Below, 10 crystals of three elements are examined one at a time until one has a Debye temperature within 20 K of 207 K. Each Debye temperature is calculated with PET-OMAD-S in UPET 0.3.1. The mean atomic mass of each candidate is already known and is listed below.

| candidate | mean atomic mass (u) |
|---|---|
| GaIn3N4 (P-4m2) | 59 |
| Sr2CaO3 (P-3m1) | 44 |
| ZnHgSe2 (R3m) | 106 |
| Ti2NbN3 (I4/mmm) | 38 |
| Nb8CN5 (C222) | 59 |
| GaInS3 (Cc) | 56 |
| Ba3PbO (Pm-3m) | 127 |
| Si4GeSn3 (Pm-3m) | 68 |
| Mg4HfN4 (P-43m) | 37 |
| CuRhO2 (R-3m) | 50 |

Among crystals of three elements, a higher mean atomic mass has mostly gone with a lower Debye temperature in earlier results. We use this to pick the next candidate.

For the first candidate, GaIn3N4, the Debye temperature comes out as 399 K. The value is too high, which points to a higher mean atomic mass. The next choice, ZnHgSe2 at 106 u, yields 192 K. The search therefore ends with this crystal.